The question was at which strain along [001] under uniaxial stress the transverse strain of IrWO6 (P4/mmm) comes to 0.15 %, within 0.01 %. I answered it by calculations with PET-OMat-S in UPET. Only the settings -2.4, -1.2, +1.2 and +2.4 % can be run, and no values in between.

I began at +2.4 %, which gave -0.13 %. With the result too low, I relied on the fact that a crystal that is stretched in one direction usually shrinks across it. That points towards +1.2 %, which gave -0.08 %. Since the last step helped but did not go far enough, I continued to -1.2 %, which gave 0.08 %. A linear estimate based on the last two runs gives about -2.2 %, so I took the nearest available setting, -2.4 %. It gave 0.15 %. As this is within the tolerance, no further runs were needed. The search took four runs in total.